# Finding the biaxial strain in the (001) plane that gives GaP (zinc blende) the wanted in-plane stress

The aim is to locate the biaxial strain in the (001) plane for which GaP (zinc blende) has an in-plane stress of 2.097 GPa, accurate to 0.200 GPa, and Quantum ESPRESSO calculations at the PBEsol level serve this purpose. Only the settings -1.5, -0.75, +0.75 and +1.5 % are accessible to the calculations, which restricts the comparison to these points.

At +0.75 %, the initial calculation yields 1.034 GPa.

The result so far was too low, and since more stretching needs more tensile stress, the next run used +1.5 %, which gave 2.011 GPa.

This value is within the tolerance of the target, so no further runs were needed, and the search was complete after two runs.